Which of 10 crystals of two elements has a c-axis Drude plasma energy of 6.8 eV within 0.2 eV? The c-axis Drude plasma energy is calculated with PBEsol in GPAW, one candidate at a time.

Previously calculated Fermi velocities of the candidates are given in the table below.

| candidate | structure | mean Fermi velocity (×10⁵ m/s) |
|---|---|---|
| Al3Ag | I4/mmm | 13.31 |
| Li2Pd | P6/mmm | 8.35 |
| V2Al | I4/mmm | 2.77 |
| TaAu | P4/mmm | 6.17 |
| PdPt | R-3m | 3.46 |
| RhTe | NiAs type | 5.63 |
| MoB2 | P6/mmm | 6.52 |
| V3W | P4/mmm | 3.92 |
| Pt3Ru | P4/mmm | 3.61 |
| ScC2 | P6/mmm | 6.55 |

The choice uses the trend found earlier for crystals of two elements: a higher Fermi velocity mostly comes with a higher c-axis Drude plasma energy. Al3Ag comes first and gives 9.9 eV. Since the result is too high, we turn to a lower Fermi velocity and take Li2Pd (8.35 ×10⁵ m/s). It gives 8.0 eV. The straight line through the last two results reaches the target near a Fermi velocity of 5.22 ×10⁵ m/s. The nearest candidate left is RhTe (5.63 ×10⁵ m/s), with 6.7 eV. It is thus the crystal sought, identified after three runs.